**Dependence of the electron affinity of ZnTe (zinc blende) on thickness of a film with (110) faces**

The question addressed here is at which thickness of a film with (110) faces the electron affinity of ZnTe (zinc blende) comes to 3.297 eV within 0.030 eV. Calculations with HSE06@PBE in GPAW provide the answer. The crystal structures were relaxed beforehand with r2SCAN. Calculations are available only at the settings 4.4, 8.7, 13.1 and 17.5 Å.

The first run, at 8.7 Å, gives 3.074 eV. As the value falls short of the target and the direction of change is not yet known, a further run at 4.4 Å is made. It yields 2.739 eV. Reversing the direction of the last step, the next run at 17.5 Å gives 3.282 eV. The result therefore matches the target of 3.297 eV within the tolerance, and no further runs are needed.

The runs are summarized below in the sequence in which they were made.

```
thickness (Å)  electron affinity (eV)
8.7                             3.074
4.4                             2.739
17.5                            3.282
```